## On the strain along [001] under uniaxial stress at which B2AsN (P-4m2) attains a set minimum direct gap

The search concerns B2AsN (P-4m2): which strain along [001] under uniaxial stress gives a minimum direct gap of 2.317 eV, within 0.006 eV? It is carried out with GFN1-xTB in tblite 0.8.0. Runs can be performed at the following settings only: -1.6, -0.8, 0, +0.8 and +1.6 %.

The search begins at 0 %, which gives 2.299 eV.

This is too low. With one run, the direction is not yet known, so a second run is made at +0.8 %, giving 2.321 eV.

With this, the target of 2.317 eV is matched within the tolerance. The search ends here.